Which of 14 crystals of space group P3m1 had an estimated Vickers hardness of 4.1 GPa, within 0.3 GPa? To find out, we calculated the estimated Vickers hardness of one candidate at a time, using PBE in CP2K 2026.2. The following table shows the bulk modulus for each candidate, taken from earlier calculations.

| candidate | bulk modulus (GPa) |
|---|---|
| In2BAs3 | 57.69 |
| Al3As2P | 71.29 |
| Al2GaP2N | 94.79 |
| SiGe4Sn | 56.83 |
| GaBP2 | 103.18 |
| Si4GeC | 97.15 |
| Al2InSb3 | 44.93 |
| Al2InP3 | 73.75 |
| In2AsP | 53.19 |
| Al3AsP2 | 76.20 |
| Al2GaSbP2 | 63.62 |
| AlB2PN2 | 200.00 |
| GaInP2 | 65.55 |
| Al2InAs3 | 59.48 |

Among crystals of space group P3m1, a higher bulk modulus had mostly gone together with a higher estimated Vickers hardness in earlier results. This pattern helped us decide which candidate to try.

1. The search started with Al2InAs3. The calculation gave 5.2 GPa.
2. Since the value was too high, the next candidate needed a lower bulk modulus. We took In2AsP (53.19 GPa), which gave 4.1 GPa.

Since this matched the target of 4.1 GPa closely enough, we had found the crystal we wanted.